Finding the strain along [010] under uniaxial stress at which Si5Ge6Sn (Pmm2) reaches the wanted transverse strain

We look for the strain along [010] under uniaxial stress at which Si5Ge6Sn (Pmm2) has a transverse strain of 0.338 %, within 0.030 %. All runs use PBEsol in GPAW. Runs are possible only at -1.5, -0.75, +0.75 and +1.5 %.

The first result, at +0.75 %, is -0.168 %. So far the result is too low, and a crystal that is stretched in one direction usually shrinks across it. The search therefore moves to -1.5 %, giving 0.317 %. That lies within tolerance of the target of 0.338 %. The search ends after two runs.